The aim here is to find the share of Te replaced by Se at which the mean nearest-neighbour distance of MgTe (zinc blende) reaches 2.724 Å, within 0.010 Å. The calculations use PBE in SIESTA. Only the settings 0, 25, 50, 75 and 100 % were available for the calculations.

We start at 50 %, which gives 2.689 Å. The value is below the target. With only one run we cannot tell which direction helps, so we try 75 % as well, which gives 2.654 Å. A straight line through the last two runs reaches the target at about 25 %. The nearest available setting is 25 %, which gives 2.721 Å. The result is within the tolerance, so the search is complete after three runs in total.

To keep track of them, the runs are listed here in the same order in which they were done.

| share replaced (%) | mean nearest-neighbour distance (Å) |
|---|---|
| 50 | 2.689 |
| 75 | 2.654 |
| 25 | 2.721 |